Matching a target band gap in Pb2TeSe (R-3m) through the pressure

Here the goal is a band gap of 1.255 eV for Pb2TeSe (R-3m), within 0.007 eV, and the setting to vary is pressure. All runs use PBE0@PBE in GPAW. All calculations start from structures already relaxed with PBEsol. Settings other than 0, 0.5, 1 and 2 GPa could not be run, so only those values are covered.

The first run, at 0.5 GPa, gives 1.286 eV. To see which way to go from a value that is too high, a second run at 0 GPa is needed. It gives 1.319 eV. A straight line through the last two runs reaches the target at about 0.97 GPa. The nearest available setting is 1 GPa, which gives 1.251 eV. That matches 1.255 eV within tolerance, so the search is done.